### Matching a set volume per atom: survey of crystals of space group R3m

Which of 10 crystals of space group R3m has a volume per atom of 24.38 Å³, within 0.50 Å³? Candidates are calculated one by one, using PET-OMat-S in UPET. The mean atomic mass of each candidate is already known and is listed below.

\begin{tabular}{lr}
\hline
candidate & mean atomic mass (u) \\
\hline
HfSiC2 & 57.65 \\
Ga4SbAs2P & 72.68 \\
Si4Ge3SnC8 & 34.06 \\
Cd2SnPb2Te5 & 139.59 \\
Zn2TeS & 72.60 \\
Al7As3P4 & 38.40 \\
VGe2B & 51.75 \\
ScBiO3 & 60.39 \\
TiCoNiSi3 & 41.62 \\
SiGe5Sn2 & 78.58 \\
\hline
\end{tabular}

In crystals of space group R3m, earlier calculations show the volume per atom tending to be larger when the mean atomic mass is higher. Candidates are chosen with this in mind.

1. Al7As3P4 was calculated first and gives 21.97 Å³.
2. This is below the target, so a crystal with a higher mean atomic mass was chosen next: VGe2B, whose mean atomic mass is 51.75 u. It gives 14.19 Å³.
3. Contrary to the rule of thumb, VGe2B took the value further from the target, which shows that more than the mean atomic mass is involved. Next comes Ga4SbAs2P, chosen for its higher mean atomic mass of 72.68 u because the last result was too low, and it yields 24.56 Å³.

The result lies within tolerance of the target of 24.38 Å³, so the search closes with this crystal.